Lattice parameter c of HfSnPb2O6 (P4/mmm) as a function of pressure

Calculations with PBEsol in VASP are used to find the pressure at which HfSnPb2O6 (P4/mmm) attains a lattice parameter c of 8.058 Å, to within 0.007 Å. Calculations are available only at the settings 0, 2.5, 5 and 10 GPa.

The opening run is made at 0 GPa and gives 8.124 Å.
It is known that pressure usually shortens the lattice parameters. As the result so far is too high, the search moves to 5 GPa, where the value is 8.054 Å.
This is within the tolerance, and the search ends after two runs.